# Finding the biaxial strain in the (0001) plane that gives MgZnO2 (P3m1) the wanted volume per atom

Question: which biaxial strain in the (0001) plane brings the volume per atom of MgZnO2 (P3m1) to 12.10 Å³, within 0.03 Å³? We use PBEsol calculations in VASP to find out. Pick the setting from this list: -1.5, 0, +1.5 and +3 %. Other values cannot be run.

The first run is at 0 %. It gives 11.88 Å³.

So far the result is too low. We use a known fact here: stretching a crystal usually gives it more volume. This points to +3 %, which gives 12.33 Å³.

A linear estimate from the last two runs gives about +1.5 %. The nearest setting available is +1.5 %. There we get 12.10 Å³.

We are close enough to 12.10 Å³ now, so we stop. In total we made three runs.